## Finding the share of Ti replaced by Zr that gives TiN (rock salt) a chosen mean nearest-neighbour distance

The task is to find the share of Ti replaced by Zr at which the mean nearest-neighbour distance of TiN (rock salt) reaches 2.28 Å, within 0.01 Å. We answer this with PET-OMAD-S calculations in UPET 0.3.1. In this workflow the setting can take the values 0, 25, 50, 75 and 100 % and nothing in between.

We start at 0 % and obtain 2.10 Å. The first run used the setting at one end of the available range, and its result was too low. That leaves only the settings on one side, so the workflow moves on to 25 %, which gives 2.16 Å.

A linear estimate based on the last two runs points to about 75 %. At 75 %, the closest setting available, we obtain 2.24 Å. A straight line through the last two runs reaches the target at about 100 %. The nearest setting available is 100 %, which gives 2.28 Å. Since this is close enough to 2.28 Å, within the tolerance, no further runs are needed. The search took four runs in total.